# Search over pressure for a chosen maximum atomic spin moment of MnTe (NiAs type)

The target is a maximum atomic spin moment of 3.84 μB for MnTe (NiAs type), with a tolerance of 0.03 μB. The setting varied is the pressure. Each run uses LDA in CP2K 2026.2. Calculations are available only at 0, 2, 4 and 6 GPa.

Run 1 is at 0 GPa and gives 4.18 μB.

The first run used an extreme setting. Its value was too high. Only settings on one side remain. The next run uses 4 GPa. It gives 3.93 μB.

The last two runs define a straight line. It meets the target at about 5.4 GPa. The next run is at 6 GPa, the nearest available setting, and gives 3.77 μB.

4 GPa and 6 GPa are neighbouring settings. The target of 3.84 μB lies between their results. Neither result is within the tolerance. The closer one is 6 GPa, with 3.77 μB. A straight line between the two results reaches the target at about 5.1 GPa.

For reference, the following table gives every run in the order in which it was made.

```
pressure (GPa)  max. spin moment of an atom (μB)
0                                           4.18
4                                           3.93
6                                           3.77
```